# Finding the biaxial strain in the (100) plane that gives ZrWO5 (Pm) the wanted minimum direct gap

This search concerns ZrWO5 (Pm). We want the biaxial strain in the (100) plane at which its minimum direct gap is 1.1 eV, within 0.1 eV. All runs use PBEsol in VASP 6.6.1. Pick the setting from this list: -4.5, -3, -1.5 and 0 %. Other values cannot be run.

First we calculate at -4.5 %. This gives 2.8 eV. The first run used the setting at one end of the range, and its value is too high. Only settings on one side are left. The next run uses -1.5 %. It gives 1.6 eV. A straight line through the last two runs reaches the target at about -0.2 %. The nearest available setting is 0 %. It gives 1.1 eV. This is close enough to 1.1 eV. We stop after three runs.